Among 17 crystals that contain tin, we look for one whose band gap equals 2.93 eV to within 0.10 eV. The band gap is calculated with RPBE in Quantum ESPRESSO 7.5, one candidate after another. Before these calculations were made, the crystal structures had been relaxed with a different method, PBE. The table below lists the mean atomic mass of every candidate, which is known in advance.

```
candidate,structure,mean atomic mass (u)
Pt3SnPbTeS,R3m,152.97
Cu5PdSn2,Pmm2,82.70
CaSc2SnO6,R-3,34.47
SnSiO4,F-43m,35.13
SnPb4Se5,I4/mmm,134.24
Ag5PdSn2,Pmm2,110.40
BaTiSnPbO6,F-43m,60.71
Cu2MoSnSe6,R3,81.56
Sr2HfSnO6,P4/mbm,56.84
Cu2MoSnTe6,R3,110.74
Sr2TiSnO6,P4/mbm,43.78
Sr2RuSnO6,I4/m,49.10
K2MgSnF6,C2/m,33.52
Si2Sn,I-4m2,58.29
CaSnBi2O6,R-3,67.27
HfSi2SnO8,I-4m2,40.11
SiSn,Imm2,73.40
```

Earlier results for crystals that contain tin show that those with a higher mean atomic mass mostly have a smaller band gap, and this guides our choice among the candidates.

We start with Pt3SnPbTeS, whose band gap comes out as 0.00 eV.

To raise the result, a candidate with a lower mean atomic mass is selected: Cu5PdSn2 (82.70 u), giving 0.00 eV.

Since the value is too low, the search turns to a lower mean atomic mass, choosing CaSc2SnO6 (34.47 u). It gives 3.90 eV.

A straight line through the last two results puts the target at a mean atomic mass of about 46.47 u. Of the crystals left, Sr2RuSnO6 comes nearest, with 49.10 u, and it gives 0.00 eV.

The straight line through the two most recent results reaches the target at a mean atomic mass of about 38.11 u. Choosing the nearest remaining crystal, HfSi2SnO8 with 40.11 u, we find 2.74 eV.

As the last result is too low, we pick SnSiO4, whose mean atomic mass of 35.13 u is lower, and find 2.89 eV.

With this result inside the tolerance, we have found the crystal we were looking for.